The goal is a volume per atom of 14.997 Å³ for Ti (P6/mmm), with a tolerance of 0.070 Å³, and the setting we vary is the pressure. Each run is a PBEsol calculation in VASP 6.6.1. We can only run the calculation at a fixed set of settings, namely 0, 3, 6 and 12 GPa.

The first run, at 3 GPa, gives 16.000 Å³.

The current value is too high. It is known that pressure lowers the volume per atom. Following that, the next setting is 6 GPa, with a result of 15.646 Å³.

A linear estimate from the last two points puts the target near 11.5 GPa. So we go to 12 GPa, the closest available setting, and get 15.030 Å³.

That meets the target of 14.997 Å³ within the tolerance. The search took three runs in total.